Cu2ZnSnS4 (I-4): the pressure is sought at which the band gap equals 0.09 eV within 0.02 eV. Runs use PBE in the unnamed plane-wave code. Runs are available only at 0, 0.9, 2.1, 4.5, 9, 15 and 22.5 GPa.

At 4.5 GPa the result is 0.20 eV. This is above the target. To find which way to go, a second run follows at 9 GPa. It gives 0.34 eV. From a straight line through the two latest results, the target is expected near 0.96 GPa. At 0.9 GPa, the nearest setting available, the result is 0.08 eV. The target is 0.09 eV, and this result is within tolerance. The search ends after three runs.